The task is to determine the pressure that brings the density of CaCO3 (R-3c) to 2.90 g/cm³ within 0.01 g/cm³. All runs use LDA in CP2K. Runs are available only at the following settings: 0, 2.5, 5 and 7.5 GPa.

At 5 GPa, the first result is 2.97 g/cm³.

Pressure raises the density. With the value too high, this points to 0 GPa as the next setting. Result: 2.82 g/cm³.

From a straight line through the two latest results, the target falls at roughly 2.7 GPa. The closest available setting is 2.5 GPa. It yields 2.90 g/cm³.

This satisfies the tolerance, so no further runs are needed. Total: three runs.